The band gap of WMoSe2S2 (single layer) should come to 1.52 eV, within 0.01 eV. The question is which biaxial strain in its plane achieves this, and PBEsol calculations in the unnamed code settle it. The calculations could be run only at 0, +0.75, +1.5 and +2.25 %.

We start at 0 %. The result is 1.56 eV. The first result, from an end of the range, was too high. All remaining settings lie on one side of it. The next choice is +1.5 %. That run returns 1.46 eV. By a linear estimate, the target lies near +0.60 %. The next run uses the closest setting, +0.75 %. It returns 1.52 eV. That is within the tolerance, so the search ends here.